A survey of crystals of space group Fm-3m that contain fluorine for a chosen band gap on the k-point mesh

Out of 13 crystals of space group Fm-3m that contain fluorine, we look for a crystal whose band gap on the k-point mesh comes to 5.6 eV, allowing 0.2 eV. Its band gap on the k-point mesh is computed candidate by candidate with PBE+U in VASP. Gaps under 0.1 eV are given as zero. The table below lists, for each candidate, the formation energy obtained in earlier calculations.

```
candidate,formation energy (eV/atom)
RbCrTl2F6,-2.66
Cs2KCrF6,-3.14
V3PbO4F6,-2.54
K2NiHgF6,-2.44
Ti3MnO4F6,-3.27
KCrTl2F6,-2.69
NaTl2NiF6,-2.24
Rb3GdF6,-3.51
MnIr3O4F6,-1.25
Rb2TlFeF6,-2.73
Rb2NiCuF6,-2.47
Rb2KCrF6,-3.12
NaCrTl2F6,-2.71
```

Among crystals of space group Fm-3m that contain fluorine, a higher formation energy has mostly gone together with a smaller band gap on the k-point mesh in earlier results, and the search uses this to decide which candidate to try.

We start with KCrTl2F6, for which the calculation gives 3.8 eV. That result is too low, so a crystal with a lower formation energy comes next: Ti3MnO4F6, whose formation energy is -3.27 eV/atom. It gives 2.6 eV. With Ti3MnO4F6, the value moved away from the target rather than toward it. This shows that the formation energy is not the only factor, and the search goes on. Being below the target, the result points toward a lower formation energy, so we calculate Rb3GdF6 (-3.51 eV/atom) and find 5.5 eV. With that, the search is over, since this crystal matches the target within the tolerance after three runs.